A target lattice parameter a among crystals with the cubic perovskite structure

Which of 13 crystals with the cubic perovskite structure has a lattice parameter a of 5.7594 Å, within 0.0700 Å, is determined by calculating the lattice parameter a for one candidate at a time with PET-MAD-S 1.6+D3(BJ) in UPET. The mean atomic mass is already known for each candidate and is listed below.

```
candidate  mean atomic mass (u)
RbCdF3                    50.97
CsPbCl3                   89.29
BaTiO3                    46.64
CsSnI3                   126.46
KTaO3                     53.61
SrZrO3                    45.37
SrHfO3                    62.82
BaSnO3                    60.81
CsMgF3                    42.84
CsSnCl3                   71.59
NaCdF3                    38.48
CsSnBr3                   98.27
RbMgF3                    33.35
```

Among crystals with the cubic perovskite structure, a higher mean atomic mass has mostly gone with a larger lattice parameter a in earlier results. The choice of candidate is guided by this.

1. The search starts with RbCdF3, which gives 4.3920 Å.
2. With the result too low, CsPbCl3 is calculated next, as its mean atomic mass of 89.29 u is higher. The value obtained is 5.6434 Å.
3. The last two results, joined by a straight line, point to a mean atomic mass of about 92.84 u. The candidate CsSnBr3, with 98.27 u, lies closest and gives 5.7881 Å.

This crystal is therefore the one sought, and the search ends after three runs.